Screening crystals that contain gallium for a target formation energy

Among 10 crystals that contain gallium, one with a formation energy within 0.040 eV/atom of -0.273 eV/atom is sought. Calculations are performed with PBEsol in VASP for a single candidate at a time.

Values of the mean nearest-neighbour distance from earlier calculations are listed below for all candidates.

| candidate | structure | mean nearest-neighbour distance (Å) |
|---|---|---|
| AlGaCu2S4 | I-42m | 2.2703 |
| YSc3Ga3In2P9 | P31m | 2.5983 |
| Sc2GaInN4 | P4mm | 2.1577 |
| GaInHgTe4 | I-4 | 2.6900 |
| GaInBiAs | P-4m2 | 2.6285 |
| Ga5Sb3P2 | Imm2 | 2.4479 |
| Ga2Sn | P6_3/mmc | 2.8946 |
| GaIn5As2P4 | P1 | 2.4829 |
| AlGaAsP | Fmm2 | 2.3935 |
| YSc8GaN10 | P2/m | 2.2227 |

Earlier results for crystals that contain gallium show that those with a larger mean nearest-neighbour distance mostly have a higher formation energy. This guides the choice of candidates.

1. The first calculation, for YSc8GaN10, gives -1.836 eV/atom.
2. Since the result is too low, the search moves to a larger mean nearest-neighbour distance. The candidate Ga2Sn, whose mean nearest-neighbour distance is 2.8946 Å, gives 0.037 eV/atom.
3. Since the result is too high, the search moves to a smaller mean nearest-neighbour distance. The candidate GaInHgTe4, whose mean nearest-neighbour distance is 2.6900 Å, gives -0.262 eV/atom.

For GaInHgTe4 the result is -0.262 eV/atom, sufficiently close to -0.273 eV/atom, and the search concludes after three runs.